Calculations with LDA in the unnamed plane-wave code determine at which biaxial strain in the (001) plane the volume per atom of ZrTiO4 (I-4m2) reaches 12.618 Å³ within 0.010 Å³. Runs exist for -1, 0, +1 and +2 % and for no other setting.

A first run at 0 % gives 12.446 Å³. The current value is too low, and stretching a crystal usually gives it more volume. Accordingly, +2 % is tried next and yields 12.617 Å³. This is within tolerance of the target, and the search ends.